**In-plane stress of Fe3Pt (Cu3Au type) as a function of biaxial strain in the (001) plane**

Calculations with LAMMPS 22 Jul 2025 at the MEAM level are used to find the biaxial strain in the (001) plane at which Fe3Pt (Cu3Au type) has an in-plane stress of 2.073 GPa ± 0.300 GPa. Runs exist for -2.4, -1.2, +1.2 and +2.4 % only. Other settings are not covered.

Starting value: -4.529 GPa at -2.4 %.

Value so far: too low. Physically, more stretching needs more tensile stress. The search therefore moves to -1.2 %, with the result -1.967 GPa.

A straight line through the last two runs reaches the target at about +0.7 %. The nearest available setting is +1.2 %, which gives 1.358 GPa.

The last step moved in the right direction but not far enough. The next run, at +2.4 %, gives 2.067 GPa.

This is within the tolerance, and the search ends.